Which of the crystals of three elements has the band gap we need

I went looking among 11 crystals of three elements for one with a band gap of 4.39 eV (tolerance 0.20 eV), running VASP 6.6.1 with mBJ on one candidate after another. I should mention that the geometries were relaxed beforehand with PBEsol.

Here are the candidates with their mean atomic mass, which I had beforehand:

| candidate | structure | mean atomic mass (u) |
|---|---|---|
| HfTiO4 | Cm | 48.4 |
| Sn2TeSe | R-3m | 111.0 |
| In3Ag5Se4 | Cm | 100.0 |
| SiSnC2 | P-4m2 | 42.7 |
| MgGa2O4 | spinel | 32.5 |
| RbScS2 | R-3m | 48.6 |
| RbTcO4 | I4_1/a | 41.1 |
| MgWO4 | P2/c | 45.4 |
| BAsO4 | I-4 | 25.0 |
| CaMg2Sb2 | P-3m1 | 66.4 |
| ZrHfO4 | P4/mmm | 55.6 |

Among crystals of three elements, a higher mean atomic mass has mostly gone with a smaller band gap in earlier results. I let that steer which candidate to try.

First up was SiSnC2, at 1.86 eV.

As the last result was too low, the search moved to a lower mean atomic mass and took BAsO4 (25.0 u), giving 6.75 eV.

A linear estimate from the two latest results gives a mean atomic mass near 33.5 u. I picked MgGa2O4, whose mean atomic mass of 32.5 u is closest, and found 5.49 eV.

Joining the last two results with a straight line, I expected the target at a mean atomic mass of roughly 39.0 u. So I took RbTcO4 (41.1 u) and got 4.20 eV.

That makes this the crystal I was after, matching 4.39 eV closely enough.